The aim is to find the biaxial strain in the (001) plane that gives Ba2TiSnO6 (Pmm2) a mean nearest-neighbour distance of 2.147 Å, to within 0.002 Å. We run calculations with PBE in SIESTA to find it. Only the following settings are possible for the runs: -2, -1, 0, +1 and +2 %.

At 0 %, the first run gives 2.157 Å. The value so far is too high. We know that stretching a crystal usually moves its atoms apart. So the next run used -2 %. It gave 2.136 Å. We draw a straight line through the last two results. It meets the target at about -1.0 %. So we run at -1 %, the closest available setting, and get 2.148 Å. That is close enough to the target of 2.147 Å. The search stops here.